We search for the share of Ni replaced by Pd that brings the lattice parameter c of Ni3Sn4 (C2/m) to 6.59 Å within 0.01 Å, using MACE-MPA-0 in MACE. The setup permits calculations at 0, 33.3, 66.7, 83.3 and 100 % and at no other settings.

A first calculation at 66.7 % returns 6.72 Å. That is too high, and one run does not show which way to go, so the second run uses 33.3 %. It gives 6.59 Å. This is close enough to 6.59 Å to meet the tolerance, so no further runs follow.